# Setting the minimum direct gap of BaSrZrTiO6 (Pmm2) by varying the strain along [001] under uniaxial stress

Sought: the strain along [001] under uniaxial stress that brings the minimum direct gap of BaSrZrTiO6 (Pmm2) to 2.340 eV, within 0.006 eV. Each run uses PBEsol in SIESTA 5.4.2. Only the settings -2.4, -1.6, -0.8 and 0 % are available for calculation, and no values in between can be run.

The search begins at 0 %, with a result of 2.373 eV. The first run used the setting at one end of the range, and its result was too high. Only settings on one side remain, so the next run used −1.6 %, which gave 2.296 eV.

A linear estimate puts the target at roughly −0.69 %, so the next run is at −0.8 %, the closest setting. It gives 2.339 eV. This is within the tolerance. The search is complete after three runs.

The table below lists every run described above, in the order in which they were made.

| strain (%) | minimum direct gap (eV) |
|---|---|
| 0 | 2.373 |
| −1.6 | 2.296 |
| −0.8 | 2.339 |